At what biaxial strain in the (111) plane does CdSe (zinc blende) have a minimum direct gap of 0.31 eV, to within 0.01 eV? I find out with calculations in Quantum ESPRESSO, using PBEsol+D3(BJ). The structures used here had been relaxed beforehand with PBEsol, not with the method of the calculations themselves. Only the settings 0, +0.8, +1.6 and +2.4 % are open to calculation.

A first calculation at 0 % yields 0.44 eV. The first run used a setting at one end of the available range, and its result was too high. Only the settings on one side of it are left, so I run +1.6 % next. It gives 0.34 eV. A straight line through the last two runs reaches the target at about +2.08 %. The nearest setting available is +2.4 %, which gives 0.31 eV. This meets the target of 0.31 eV within the tolerance, so no further run is needed.

For reference, here are all the runs described so far, in the order they were made.

\begin{tabular}{lr}
\hline
strain (\%) & minimum direct gap (eV) \\
\hline
0 & 0.44 \\
1.6 & 0.34 \\
2.4 & 0.31 \\
\hline
\end{tabular}